Using GPAW 26.7.0 at the HSE06@PBE level, I search 9 crystals that contain molybdenum for a minimum direct gap of 4.3 eV, with a tolerance of 0.1 eV, calculating one candidate at a time. Before these calculations, I relaxed the crystal structures with a different method, LDA. For guidance, the table below gives the known mean atomic mass of each candidate.

| candidate | structure | mean atomic mass (u) |
|---|---|---|
| W3MoO12 | I4mm | 52.47 |
| WMoO6 | Imma | 46.97 |
| Li2HfMoO6 | R-3 | 38.43 |
| Li2ZrMoO6 | R-3 | 29.70 |
| Sr3Mo2O9 | R-3c | 42.77 |
| W3MoO12 | P4/mmm | 52.47 |
| WMoO6 | P4mm | 46.97 |
| CaMoO4 | I4_1/a | 33.34 |
| MoO3 | Pna2_1 | 35.99 |

Since earlier results for crystals that contain molybdenum mostly pair a higher mean atomic mass with a smaller minimum direct gap, I use the mean atomic mass to pick which candidate to try. A first calculation for MoO3 yields 3.2 eV. With the result below the target, I move to Li2ZrMoO6, whose mean atomic mass of 29.70 u is lower. The calculation gives 4.3 eV. I therefore take this crystal as the one I was looking for, since its result meets the target within the tolerance. In total I made two runs.